### Progress report: searching crystals that contain gallium for a chosen effective electron mass

Using HISS+SOC in the unnamed plane-wave code, we calculate the effective electron mass of 9 crystals that contain gallium one at a time until we find one at 0.28 mₑ, within 0.01 mₑ. Below are the values of band gap for all candidates, as obtained in earlier calculations.

```
candidate	structure	band gap (eV)
LiGaSeS	I2_12_12_1	4.2
Li2Ga2Se3S	C2	3.9
Li2Ga2SeS3	C2	4.5
LiGaSe2	I-42d	3.6
Al3Ga2InP6	P3m1	2.2
Al3Ga2InSb6	P3m1	0.6
Al5GaIn2Sb4As4	P1	0.8
Al5Ga2InSb4As4	P1	0.8
Ga5As4P	Imm2	2.0
```

For crystals that contain gallium, previous results suggest that the band gap and the effective electron mass tend to rise together: a larger band gap mostly means a larger effective electron mass. The search makes use of this.

The first candidate is Li2Ga2SeS3, and its effective electron mass comes out as 0.33 mₑ.

Since the value is too high, we picked LiGaSe2, which has a smaller band gap of 3.6 eV. The result is 0.26 mₑ.

Drawing a straight line through the last two results, we expect the target at a band gap of roughly 3.9 eV. Li2Ga2Se3S, with 3.9 eV, is the nearest remaining candidate and gives 0.28 mₑ.

That matches the target of 0.28 mₑ within the tolerance, and the search ends after three runs.